The question is at which strain along [0001] under uniaxial stress the density of AlGaSbAs (R3m) reaches 4.773 g/cm³, within 0.005 g/cm³. I approached it with PBEsol calculations in GPAW. No settings other than -2, -1, 0, +1 and +2 % can be used for the runs.

At +2 %, the calculation gives 4.672 g/cm³. Because stretching a crystal usually lowers its density, and the current value is too low, the appropriate next step is +1 %. The run there gives 4.700 g/cm³. Linearly, the target would be reached at about -1.6 %. The nearest setting available is -2 %, and it yields 4.783 g/cm³.

Between -2 % and +1 % the target is crossed, so I chose 0 % within that interval. The result was 4.728 g/cm³. Since the target is bracketed by -2 % and 0 %, I tried -1 %, which lies between them, and obtained 4.756 g/cm³. This concludes the search without success. The results for -2 % and -1 % lie on either side of the target of 4.773 g/cm³, and no setting exists between them, but both miss the tolerance. Closest is -2 %, which gives 4.783 g/cm³. Linear interpolation puts the target at approximately -1.6 %.

All of the runs discussed so far are collected in the following table, in the sequence in which they were performed.

\begin{tabular}{lr}
\hline
strain (\%) & density (g/cm³) \\
\hline
2 & 4.672 \\
1 & 4.700 \\
-2 & 4.783 \\
0 & 4.728 \\
-1 & 4.756 \\
\hline
\end{tabular}